The task is to identify, among 10 crystals that contain yttrium, a crystal whose effective electron mass equals 0.41 mₑ within 0.01 mₑ. Calculations are performed with PBEsol in FLEUR for one candidate at a time. The starting point is the band gap of the candidates, taken from earlier calculations and given in the following table.

```json
[
  {"candidate": "YInN2", "structure": "R-3m", "band gap (eV)": 1.65},
  {"candidate": "YInN2", "structure": "C2/m", "band gap (eV)": 0.56},
  {"candidate": "Y2TeSe2", "structure": "I-4m2", "band gap (eV)": 0.43},
  {"candidate": "YAlN2", "structure": "R-3m", "band gap (eV)": 0.57},
  {"candidate": "YAl2InN4", "structure": "P-42m", "band gap (eV)": 1.32},
  {"candidate": "Cs2YAgCl6", "structure": "Fm-3m", "band gap (eV)": 3.69},
  {"candidate": "YSc3InN5", "structure": "R3m", "band gap (eV)": 0.47},
  {"candidate": "YScGaN3", "structure": "Imm2", "band gap (eV)": 0.87},
  {"candidate": "YGaN2", "structure": "R-3m", "band gap (eV)": 1.44},
  {"candidate": "LuYO3", "structure": "P-3m1", "band gap (eV)": 4.02}
]
```

The choice of candidate follows a trend seen in earlier results for crystals that contain yttrium: where the band gap is larger, the effective electron mass is mostly larger as well. The search starts with YSc3InN5, whose effective electron mass is calculated to be 0.36 mₑ. Since the result lies below the target, we turn to a crystal with a larger band gap, namely YScGaN3 at 0.87 eV. It gives 0.34 mₑ. Contrary to the guiding rule, YScGaN3 moved the result away from the target, indicating that more than the band gap is involved. We continue with the remaining candidates. Since the result lies below the target, we turn to a crystal with a larger band gap, namely YGaN2 at 1.44 eV. It gives 0.40 mₑ. The crystal therefore matches the target within the tolerance and is the one the search was looking for.